r2SCAN calculations in the unnamed plane-wave code are run one candidate at a time to find which of 13 crystals that contain mercury has a formation energy of 0.3153 eV/atom, within 0.0400 eV/atom.

For every candidate, the mean atomic mass is known in advance:

| candidate | mean atomic mass (u) |
|---|---|
| TiHgPt2 (Heusler) | 159.65 |
| In2HgS4 (spinel) | 79.78 |
| LiCuHgPbTe4 (I-4) | 123.58 |
| GaNi5Hg4 (P4/m) | 116.55 |
| Cu2HgSiSe3S (Cm) | 78.09 |
| NaHgP (P6_3mc) | 84.85 |
| Zn2CdHgTe4 (R3m) | 119.27 |
| Zn3HgSeS3 (R3m) | 71.49 |
| Hg5Se4S (R3m) | 135.09 |
| Ta2HgMo (Heusler) | 164.61 |
| AlHg2 (I4/mmm) | 142.72 |
| Mg2ZnCd2HgTe6 (C2) | 108.75 |
| HgPb2F6 (I4/mmm) | 81.00 |

Guiding the choice here is a trend from earlier results for crystals that contain mercury, in which a higher mean atomic mass mostly comes with a higher formation energy.

Hg5Se4S is the first candidate. Its formation energy is -0.2438 eV/atom.

Since the result is too low, TiHgPt2 is chosen for its higher mean atomic mass (159.65 u). It gives -0.4912 eV/atom.

Against the rule of thumb, TiHgPt2 lies further from the target, which shows that mean atomic mass alone does not decide. The search continues. Ta2HgMo follows, as its mean atomic mass of 164.61 u is higher and the last result was too low. The result is 0.2961 eV/atom.

That value lies within the tolerance, and the search among crystals ends here after three runs.